The question is which biaxial strain in the (0001) plane brings the minimum direct gap of Al2GaAs2P (P3m1) to 1.43 eV, within 0.02 eV. Runs with WC in GPAW are used to find it. Each calculation must use one of the settings -1, 0, +1 and +2 %. Settings outside this list are not available.

At 0 %, the result is 1.34 eV. Since the value is too low and one run gives no direction, the next run is at +1 %. It yields 1.24 eV. Following a straight line through the two latest results, the target should lie near -0.9 %. The run is made at -1 % and yields 1.42 eV. The result meets the target of 1.43 eV within the tolerance. No further run is needed, and the search ends after three runs.